# Search among point defects in crystals that contain germanium for a given maximum gap near the Fermi level

The task is to find which of 12 point defects in crystals that contain germanium has a maximum gap near the Fermi level of 2.66 eV, within 0.04 eV. Single-candidate runs with r2SCAN+rVV10 in the unnamed code are used. Values of the distance to the site's neighbours from earlier calculations are given for each candidate in the table below.

| candidate | crystal structure | defect | mean distance to neighbours (Å) |
|---|---|---|---|
| Ge4Sb2Te7 | R-3m | Cl-doped, cell of 52 atoms | 3.050 |
| ZnGeO3 | R-3 | Sb-doped, cell of 40 atoms | 2.057 |
| GeSnBi4Te8 | C2/m | Sb-doped, cell of 28 atoms | 3.010 |
| ZnCu2GeS4 | I-42m | Si-doped, cell of 40 atoms | 2.154 |
| GeSe2 | I-42d | Sn-doped, cell of 48 atoms | 2.801 |
| Si2Ge3Sn | Cm | Sb-doped, cell of 36 atoms | 2.608 |
| GeSnSeS | Pm | Ga-doped, cell of 32 atoms | 2.467 |
| ZnGeP2 | I-42d | Si-doped, cell of 32 atoms | 2.373 |
| GeSb2Te3S | R3m | Au-doped, cell of 28 atoms | 2.626 |
| Ge2Sn4Te3Se3 | Pm | Sb-doped, cell of 24 atoms | 3.074 |
| Ag2HgGeTe3S | Cm | Cl-doped, cell of 32 atoms | 2.628 |
| CaTiGeO5 | C2/c | Bi-doped, cell of 32 atoms | 2.089 |

Among point defects in crystals that contain germanium, a larger distance to the site's neighbours mostly goes with a smaller maximum gap near the Fermi level, according to earlier results. The choice of the next candidate follows this trend.

The first candidate is Si-doped ZnGeP2. Its maximum gap near the Fermi level comes out as 1.04 eV. Too low. Moving to a smaller distance to the site's neighbours, Sb-doped ZnGeO3 (2.057 Å) is calculated next and gives 2.67 eV. This crystal satisfies the tolerance for the target value 2.66 eV, which ends the search after two runs.